This part looks for the biaxial strain in the (0001) plane that gives TiSnSeS3 (P3m1) a density of 4.942 g/cm³, within 0.010 g/cm³. All runs use LDA in CP2K. The settings we can compute are limited to -4.5, -3, -1.5 and 0 %.

At -1.5 %, the first run gives 4.742 g/cm³.

So far the result is too low. We know that stretching a crystal usually lowers its density, and that points the search toward -4.5 %. The run with -4.5 % gave 4.939 g/cm³. With that, the result is within the tolerance and the search is done.